### Matching a required Debye temperature within crystals that contain oxygen

Which of 10 crystals that contain oxygen has a Debye temperature of 431.5 K, within 5.0 K? Debye temperature is calculated for one candidate at a time with SevenNet-0 in SevenNet 0.13.0. Values of the volume per atom, known from earlier calculations, are:

```
candidate           volume per atom (Å³)
Sr2TiTaO6 (Fm-3m)                  12.92
Ba2CaHf3O9 (P-3m1)                 14.50
Mg2AlGaIn2O8 (Pm)                  11.79
Lu2AlGaO6 (C2/m)                   11.20
GaHO2 (Pnma)                        8.51
Li2TaSbO6 (R3)                     10.78
Hf2TiNbO8 (Pmmm)                   12.11
Ba3Sc2HfO9 (P-3m1)                 14.96
Ca2TiRuO6 (Fm-3m)                  11.95
TiSiO4 (P2_1)                      18.67
```

Earlier results for crystals that contain oxygen show that those with a larger volume per atom mostly have a lower Debye temperature. This guides the choice of candidates. Candidate 1: Mg2AlGaIn2O8, result 484.6 K. This is too high, so a crystal with a larger volume per atom is next: Ba2CaHf3O9, with 14.50 Å³. It gives 465.5 K. The value is too high. Ba3Sc2HfO9, whose volume per atom is larger at 14.96 Å³, is calculated next and gives 428.1 K. This crystal fits the search, which ends after three runs.